**Work function across films that contain sulfur: progress toward a match**

We have been working through 12 films that contain sulfur to find one with a work function of 5.2 eV, within 0.1 eV, by calculating the work function of each candidate in turn with PBEsol in VASP.

As a starting point, the mean nearest-neighbour distance of each candidate, obtained in earlier calculations, is given in the table below.

```
candidate       crystal structure                     film  mean nearest-neighbour distance (Å)
V4GaS8(001)                 F-43m                    9.6 Å                                2.262
VS(001)                      Pnma                    5.7 Å                                2.291
Pt2Te3S(10-10)                  –   14 Å, S at the surface                                2.583
CeTiS2(11-20)                R-3m                    7.5 Å                                2.466
CsRbPt3S4(110)               Fmm2                    8.3 Å                                2.542
RuS2(100)                    Pnnm                   11.3 Å                                2.219
Bi3Se2S(11-20)              P-3m1                    4.5 Å                                2.631
SnS(110)                rock salt                    6.1 Å                                2.779
RhWS2O2(010)                 Cmmm                    4.0 Å                                2.119
CrCuS2(11-20)                 R3m                    3.5 Å                                2.218
LaYS2(001)                      –  11 Å, La at the surface                                2.739
V5S2O8(100)                     –   11 Å, S at the surface                                1.899
```

For films that contain sulfur, previous results indicate that the work function tends to be smaller where the mean nearest-neighbour distance is larger, and the choice of the next candidate followed this trend. For V5S2O8(100), the first candidate, the work function turned out to be 5.8 eV. This is too high, so we turned next to a crystal with a larger mean nearest-neighbour distance, namely RhWS2O2(010), whose mean nearest-neighbour distance is 2.119 Å. It gave 6.0 eV. Contrary to the trend we had relied on, RhWS2O2(010) moved the result away from the target, which tells us that more than the mean nearest-neighbour distance is at work. We went on with the search. With the value above the target, we moved to V4GaS8(001), whose mean nearest-neighbour distance of 2.262 Å is larger, and found 5.2 eV. The search therefore stopped with this crystal as the one being looked for.